### Biaxial strain in the (001) plane and the mean nearest-neighbour distance of In3Se2S (Cm)

The task is to locate the biaxial strain in the (001) plane for which the mean nearest-neighbour distance of In3Se2S (Cm) equals 2.586 Å, with a tolerance of 0.003 Å. All runs use PBE+D3(BJ) in VASP. Runs can be carried out at -3, -1.5, 0, +1.5 and +3 %, and at no other settings.

At 0 %, the initial calculation yields 2.600 Å. As the result is too high and stretching a crystal usually moves its atoms apart, the search moves to −3 %. That run gives 2.574 Å.

According to a linear estimate from the last two runs, the target lies at about −1.6 %. A run at the nearest available setting, −1.5 %, gives 2.586 Å. Since the target of 2.586 Å is met within the tolerance, the search stops here.